LiH2N (I-4): determination of the pressure required for a specified effective hole mass

The task is to find the pressure at which the effective hole mass of LiH2N (I-4) reaches 3.81 mₑ, to within 0.03 mₑ. Calculations with PBEsol in CP2K are used to answer it. Runs are limited to 0, 2, 4 and 6 GPa, and no intermediate settings are available.

The initial run was made at 2 GPa and gave 3.59 mₑ.
This is too low, and a single run does not show which way to go, so a second run was made at 0 GPa. It gives 3.80 mₑ.
The search is complete after two runs: 0 GPa, with a value of 3.80 mₑ.